At which biaxial strain in the (0001) plane does the mean nearest-neighbour distance of Cd (hcp) come to 2.8928 Å, within 0.0090 Å? Calculations with PBEsol, run in SIESTA, are used to find out. The settings open to calculation are limited to -4.5, -3, -1.5 and 0 %.

The first run, at 0 %, gives 2.9550 Å.

At this stage the result is too high. It is known that stretching a crystal usually moves its atoms apart, so the search moved to -3 %, which gave 2.8662 Å.

On a linear estimate from the two latest runs, the target lies near -2.1 %. The nearest setting is -1.5 %, giving 2.9105 Å.

Neither -3 % nor -1.5 % gives a result within the tolerance, although the target, 2.8928 Å, lies between them. The closer of the pair is -1.5 %, at 2.9105 Å. Interpolating linearly between them gives an estimate of about -2.1 %.